This example searches 10 crystals that contain zirconium for a density of states near the Fermi level of 0.291 states/eV per atom, within 0.040 states/eV per atom. Using Elk 10.4.9 with LDA, we calculate the candidates one by one. Before these calculations, the structures had been relaxed with another method, r2SCAN.

The table below gives the known mean atomic mass of each candidate.

| candidate | mean atomic mass (u) |
|---|---|
| Zr2Rh (I4/mcm) | 95.12 |
| ZrZn (CsCl type) | 78.30 |
| ZrS2 (fluorite) | 51.78 |
| ZrTiN2 (R-3m) | 41.78 |
| ZrAg (P4/nmm) | 99.55 |
| ZrPt (CsCl type) | 143.15 |
| ZrVW (Imma) | 108.67 |
| ZrRuSi (P-62m) | 73.46 |
| ZrH (P4_2/mmc) | 46.12 |
| ZrSi (Cmcm) | 59.65 |

For crystals that contain zirconium, a higher mean atomic mass has mostly gone together with a higher density of states near the Fermi level in earlier results. We use this to decide which candidate to try.

The search starts with ZrPt, which gives 1.049 states/eV per atom. Too high. ZrZn, with a lower mean atomic mass of 78.30 u, comes next. It yields 0.302 states/eV per atom. That is close enough to 0.291 states/eV per atom, and the search ends with this crystal.